Task: among 17 crystals that contain sulfur, find one whose maximum zone-centre phonon frequency without LO shift is 233.97 cm⁻¹, within 10.00 cm⁻¹. Candidates are computed one after another. We use PET-OMat-S in UPET.

The mean nearest-neighbour distance of every candidate is known from earlier calculations. It is shown below.

\begin{tabular}{lrr}
\hline
candidate & structure & mean nearest-neighbour distance (Å) \\
\hline
MgHg2Se2S & P3m1 & 2.780 \\
Zn3PbTe2SeS & Cm & 2.536 \\
CdSn4Te2S3 & R3m & 2.913 \\
Cd3Ni3S4 & Pm & 2.309 \\
Ge4TeSe2S & Pmmm & 2.801 \\
ZnPbSeS & R3m & 2.508 \\
FeS2 & Pa-3 & 2.211 \\
CdZnS2 & P-4m2 & 2.424 \\
Ge3TeSeS & Imm2 & 2.650 \\
Ta2SN & Amm2 & 2.176 \\
HfGe3Sn2S9 & Cmmm & 2.532 \\
PdSnTe2S2 & P2/m & 2.614 \\
CdPb3S4 & R-3m & 2.916 \\
BaLa3Sb3S & P-6m2 & 3.058 \\
Sn2SeS & P4/mmm & 2.976 \\
In2HgS4 & I-4 & 2.517 \\
Cr2CdS4 & spinel & 2.438 \\
\hline
\end{tabular}

We limit the rule to crystals that contain sulfur. For these, earlier results show that a larger mean nearest-neighbour distance mostly means a lower maximum zone-centre phonon frequency without LO shift. The next candidate is chosen accordingly.

PdSnTe2S2 is calculated first. Its maximum zone-centre phonon frequency without LO shift is 281.01 cm⁻¹.

The value is too high. We choose Ge3TeSeS, whose mean nearest-neighbour distance is larger, at 2.650 Å. It returns 230.72 cm⁻¹.

This crystal is the one we were looking for. The search ends.